# Crystals that contain tantalum: crystal with a given volume per atom

Target: a volume per atom of 15.5 Å³ within 0.3 Å³. Candidates: 16 crystals that contain tantalum. Calculations: PBEsol, VASP, one at a time.

Candidates and their known mean atomic mass:

| candidate | mean atomic mass (u) |
|---|---|
| La2Ta2O9 (C2/m) | 60.3 |
| Na2TaNbO6 (P4/mmm) | 41.6 |
| TaAlO4 (P-42_1m) | 45.3 |
| TaNb2BiO10 (P-4) | 52.6 |
| TaNbP2 (P1) | 84.0 |
| Ta2VC3 (C2/c) | 74.8 |
| CsLiTa2O6 (Fm-3m) | 59.8 |
| LaScTa2O8 (P2) | 56.1 |
| Ta2Nb3P5 (P-6m2) | 79.5 |
| TaNbIr6 (P-6m2) | 178.4 |
| TaVC2 (R-3m) | 64.0 |
| TaV5N6 (P-62m) | 43.3 |
| TaMo2N3 (P-3m1) | 69.1 |
| Sc2TaVAl2As2 (Pm) | 65.7 |
| TaPt (P4/mmm) | 188.0 |
| ZrTa8Nb (P-1) | 163.2 |

Earlier results for crystals that contain tantalum show that those with a higher mean atomic mass mostly have a larger volume per atom. This guides the choice among the candidates.

The first candidate is TaMo2N3. Its volume per atom: 10.1 Å³. Too low, so a crystal with a higher mean atomic mass is next: ZrTa8Nb, with mean atomic mass 163.2 u. It gives 18.0 Å³. Too high. Next candidate, lower in mean atomic mass: TaNbP2 (84.0 u), with 15.5 Å³. The result matches the target 15.5 Å³, so this is the crystal looked for. The search stops after three runs.